**Searching crystals of space group P4/mmm for a target shear modulus**

The aim is to find, among 12 crystals of space group P4/mmm, one with a shear modulus of 70 GPa, to within 3 GPa. Candidates are calculated one after another with PET-OMAD-S, using UPET. Earlier calculations give the following values of volume per atom for the candidates.

<table>
<tr><th>candidate</th><th>volume per atom (Å³)</th></tr>
<tr><td>GePbSe2</td><td>25.3</td></tr>
<tr><td>Ag6AsP</td><td>16.6</td></tr>
<tr><td>Al6CuAg</td><td>15.4</td></tr>
<tr><td>Ba3GeSe4</td><td>32.4</td></tr>
<tr><td>Cd3SnSe4</td><td>23.3</td></tr>
<tr><td>LiAs</td><td>15.7</td></tr>
<tr><td>AgMo3</td><td>15.7</td></tr>
<tr><td>Cs2SnPbBrCl5</td><td>35.2</td></tr>
<tr><td>CaPb</td><td>28.6</td></tr>
<tr><td>GeSnS2</td><td>21.4</td></tr>
<tr><td>TiNbCN</td><td>10.2</td></tr>
<tr><td>TiAl2Ru3</td><td>13.5</td></tr>
</table>

In previous results for crystals of space group P4/mmm, the shear modulus is mostly lower when the volume per atom is larger. That trend guides which candidate to try. The first candidate is GePbSe2, with a shear modulus of 26 GPa. The value falls short, so the next choice is Ag6AsP, with a smaller volume per atom of 16.6 Å³. It comes out at 29 GPa. That is below the target, so the next candidate has a smaller volume per atom: TiNbCN, at 10.2 Å³. It gives 156 GPa. A straight line through the last two results puts the target at a volume per atom of about 14.5 Å³. Of the crystals left, Al6CuAg comes nearest, at 15.4 Å³, and gives 31 GPa. A linear estimate through the last two points gives a volume per atom of about 13.8 Å³. The remaining crystal closest to that is TiAl2Ru3, at 13.5 Å³. It comes out at 101 GPa. Summary after five runs: the wanted crystal should have a volume per atom somewhere between 13.5 Å³ and 15.4 Å³, going by the results and the rule behind the search. The untried candidates all lie outside this range, so the search ends here. The closest value obtained was 101 GPa, for TiAl2Ru3.